**Pressure needed to reach a target elastic constant C12 in ZnPt (P4/mmm)**

The task is to find the pressure at which ZnPt (P4/mmm) has an elastic constant C12 of 131.66 GPa, to within 1.00 GPa. The calculations use PET-OMAD-S in UPET 0.3.1. For this question, results exist at 0, 2.5, 5 and 7.5 GPa only.

The search starts at 2.5 GPa, and the value there is 122.54 GPa. The value falls short of the target, but from one run the direction cannot be known. A second run at 0 GPa gives 113.52 GPa. From the last two runs, a linear estimate places the target at roughly 5.0 GPa. The next run is at 5 GPa, the closest available setting, and yields 131.66 GPa. This is within the tolerance, so the search ends here.